Find the pressure that brings the minimum direct gap of Al2CO (P-6m2) to 1.750 eV within 0.010 eV. Calculations use PBEsol in Quantum ESPRESSO. The runs are restricted to 0, 3, 6 and 9 GPa, and no other settings are available.

Run 1 at 9 GPa: 1.988 eV. The first run, at the outermost setting, gave a value that is too high. With that, the search can only move in one direction. Next comes 3 GPa, with a result of 1.834 eV. A straight line through the last two runs reaches the target at about -0.3 GPa. The nearest available setting is 0 GPa, which gives 1.752 eV. The result agrees with the target of 1.750 eV within the tolerance, so no further runs are needed.